Setting the minimum direct gap of ZrGeO4 (I4_1/a) by variation of pressure

The pressure giving a minimum direct gap of 5.085 eV ± 0.020 eV for ZrGeO4 (I4_1/a) is sought. Runs are made with LAK in VASP 6.6.1. The crystal structures had been relaxed beforehand with PBEsol. Calculations can be carried out at 0, 5, 10 and 15 GPa and at no other settings.

Starting at 10 GPa, a value of 5.149 eV is found.

Too high, but one run does not show which way to go. At 5 GPa, 5.043 eV is obtained. No setting meets the tolerance. The target of 5.085 eV lies between the results for 5 GPa and 10 GPa, which are neighbouring settings, but neither result is close enough. The closest is 5 GPa, with 5.043 eV. A straight line between the two results reaches the target at about 7.0 GPa.